Our aim is a density of 7.085 g/cm³ for LiAg3O2 (Ibam), within 0.010 g/cm³, by choosing the biaxial strain in the (001) plane. We find the right setting through SevenNet-l3i5+D3(BJ) calculations done with SevenNet. For this question, results are available only for -1, 0, +1 and +2 %.

A first run at 0 % gives a value of 7.175 g/cm³. We know that stretching a crystal usually lowers its density. With the current value too high, this points to +1 % as the next setting, and the run there gives 7.081 g/cm³. That lies close enough to the target of 7.085 g/cm³, and the search is complete after two runs.